### Tuning the band gap of W2Mo2Se5S3 (P3m1) by pressure

Target: a band gap of 0.39 eV for W2Mo2Se5S3 (P3m1), within 0.02 eV. Setting varied: pressure. Method: vdW-DF-cx in Quantum ESPRESSO. Before these calculations, all structures had been relaxed with PBE+D3(BJ). Values are available at 0, 2, 4, 6 and 8 GPa. Other settings have no entries.

Run 1 is at 0 GPa. The result is 0.59 eV. At the end setting of the first run, the value was too high. So the search can only move one way. 2 GPa comes next, with a result of 0.47 eV. A linear estimate places the target at about 3.3 GPa. So the next run is at 4 GPa, which gives 0.38 eV. This is within the tolerance. The search ends here.